The task is to find, among 11 crystals of space group P4/mmm that contain tungsten, one with a density of 5.562 g/cm³, give or take 0.300 g/cm³. Each candidate is calculated in turn with r2SCAN in the unnamed plane-wave code. For every candidate, the mean atomic mass is already known:

```
candidate  mean atomic mass (u)
Al6WMo                    55.21
Al5CuRuW                  60.42
ZrWC2                     74.77
Al5RhW2                   75.69
WMoS6                     59.02
W2SiC                    101.94
CuW                      123.69
TiAl6W                    49.20
NbWMo2                   117.16
Ti5Ru4W                   82.75
Nb5WMo4                  103.22
```

Earlier results for crystals of space group P4/mmm that contain tungsten show a pattern. Those with a higher mean atomic mass mostly have a higher density. That helps steer the search.

The first candidate is Ti5Ru4W. Its density comes out at 9.333 g/cm³. The result is too high. The next pick is Al6WMo, with a lower mean atomic mass of 55.21 u. It returns 6.144 g/cm³. The last two results define a straight line. It reaches the target at a mean atomic mass of roughly 50.18 u. TiAl6W, at 49.20 u, is the nearest candidate left, and it gives 5.400 g/cm³. That makes this crystal the answer. It took three runs to find it.